Adjustment of strain along [100] under uniaxial stress to reach a prescribed band gap for AlGa4InN6 (Cm)

For AlGa4InN6 (Cm), the strain along [100] under uniaxial stress giving a band gap of 1.673 eV within 0.008 eV is located with LDA calculations in VASP. Only -1, 0, +1 and +2 % are supported as settings for new runs.

Starting at 0 %, the result is 1.725 eV. The value is too high. To find which way to go, a run at +1 % is made, giving 1.668 eV. This is within the tolerance, and the search ends. From interpolation between the runs, about +0.91 % would give exactly 1.673 eV.